I searched 13 crystals that contain indium for one with a band gap of 0.877 eV, allowing 0.030 eV either way. The band gap of each candidate came from a separate PBEsol+D3 calculation in SIESTA. The mean atomic mass of every candidate was known beforehand. Here it is:

```
candidate	structure	mean atomic mass (u)
Al3In2As3P2	R3m	59.73
MgGaInSe4	R3m	74.96
In2AsN	P-4m2	79.64
In6BAs7	R3m	87.44
In4Se3S	C2/m	91.03
MgGaInO4	R3m	38.98
GaIn2Sb3	Imm2	110.77
AlInAs2	P-4m2	72.91
In4Se3S	R3m	91.03
GaIn6As7	R3m	91.65
In2BiSb	R3m	140.09
GaIn3Se3S	P3m1	85.39
Ga2In2Se3S	P3m1	79.76
```

Earlier results for crystals that contain indium show that those with a higher mean atomic mass mostly have a smaller band gap. That gives a sensible way to choose which candidate to try. I started with In2AsN, which gives 0.000 eV. The result is below the target. I therefore moved to a crystal with a lower mean atomic mass, namely MgGaInO4 (38.98 u), which gives 1.991 eV. A linear estimate from the last two runs gives a mean atomic mass of roughly 61.73 u. The nearest crystal still available is Al3In2As3P2 (59.73 u), with a result of 0.871 eV. That is close enough to 0.877 eV, so the search stops with this crystal.